GaInSe2 (single layer): reaching a target lattice parameter a by varying the share of Se replaced by Te

Using VASP 6.6.1 with PBEsol, we search for the share of Se replaced by Te at which the lattice parameter a of GaInSe2 (single layer) equals 3.9551 Å to within 0.0100 Å. Keep in mind that runs are possible at 0, 25, 50, 75 and 100 % and at no other settings.

We start with 75 % and obtain 4.0961 Å. The result exceeds the target, and we do not yet know which way to go. So we try 50 %, where the value is 4.0198 Å. Fitting a straight line to the last two points, we expect the target at roughly 29 %. The closest available choice, 25 %, yields 3.9483 Å. This is within the tolerance, so the search ends here.

All runs described above are summarised in the next table, in the order in which they were made.

```
share replaced (%)   a (Å)
75                  4.0961
50                  4.0198
25                  3.9483
```